Which of 12 crystals of four elements has an electronic permittivity of 4.173, within 0.090? Candidates are calculated one at a time with r2SCAN+D3(BJ) in the unnamed plane-wave code. Relaxation of the structures was done separately, with r2SCAN, ahead of these runs.

Earlier calculations already give the minimum direct gap of every candidate, listed below.

```
candidate         minimum direct gap (eV)
Y2ScAu3O6 (C2/m)                     2.76
Sc2TaNbO8 (P2)                       4.19
Ca2AuBrO2 (R-3m)                     3.25
LiGaSiSe4 (I-4)                      3.22
Zn2BeSe2S (P3m1)                     2.53
TaNbBi2O8 (P2)                       2.71
LuYAl2O6 (Imm2)                      5.13
Ca2LaTaO6 (C2/m)                     4.16
YAl2InO6 (Cm)                        3.45
LaYAl2O6 (Imm2)                      4.67
NbAl2SbO8 (Cm)                       3.97
Ba2LaTaO6 (C2/m)                     4.25
```

Among crystals of four elements, a larger minimum direct gap has mostly gone with a lower electronic permittivity in earlier results, so the choice is made with that in mind.

A first calculation on Y2ScAu3O6 returns 5.562. Too high. Next is Sc2TaNbO8, which has a larger minimum direct gap (4.19 eV), giving 4.827. With the value too high, LaYAl2O6 comes next for its larger minimum direct gap of 4.67 eV, and it gives 4.150. Close enough to 4.173. This crystal is the one, found after three runs.